Searching silicon-doped crystals that contain oxygen for a target change in volume per atom

The question is which of 12 silicon-doped crystals that contain oxygen has a change in volume per atom of -0.4 %, within 0.1 %. The change in volume per atom is calculated with PET-OMAD-S in UPET, one candidate at a time.

Values of the distance to the site's neighbours, known from earlier calculations, are given for each candidate in the table below.

\begin{tabular}{lrrr}
\hline
candidate & crystal structure & defect & mean distance to neighbours (Å) \\
\hline
In2CdO4 & spinel & Si-doped, cell of 28 atoms & 1.848 \\
Al2O3 & C2/m & Si-doped, cell of 30 atoms & 1.829 \\
IrO2 & P4\_2/mnm & Si-doped, cell of 24 atoms & 1.830 \\
Ga2O3 & R-3c & Si-doped, cell of 40 atoms & 1.834 \\
AlGaIn2O6 & R3 & Si-doped, cell of 40 atoms & 1.831 \\
Sr2GaSbO6 & P4/mbm & Si-doped, cell of 40 atoms & 1.850 \\
SnO2 & P4\_2/mnm & Si-doped, cell of 24 atoms & 1.853 \\
GaIn3O6 & R3 & Si-doped, cell of 40 atoms & 1.847 \\
ZnGeO3 & R-3 & Si-doped, cell of 40 atoms & 1.811 \\
AlInCdO4 & R3m & Si-doped, cell of 28 atoms & 1.769 \\
Al3InO6 & R3 & Si-doped, cell of 40 atoms & 1.822 \\
Ag2CO3 & P2\_1/m & Si-doped, cell of 36 atoms & 1.618 \\
\hline
\end{tabular}

Among silicon-doped crystals that contain oxygen, a larger distance to the site's neighbours mostly goes with a smaller change in volume per atom, according to earlier results. The search uses this trend to pick the next candidate.

The search opens with Si-doped Ag2CO3, at 1.3 %. Since the result exceeds the target, the next choice is Si-doped ZnGeO3, whose distance to the site's neighbours of 1.811 Å is larger. It yields -1.1 %. Joining the last two points by a straight line gives about 1.755 Å as the distance to the site's neighbours for the target. Among those left, Si-doped AlInCdO4 at 1.769 Å is nearest, with a result of -0.5 %. With this result the crystal sought is found, and no further candidates are examined.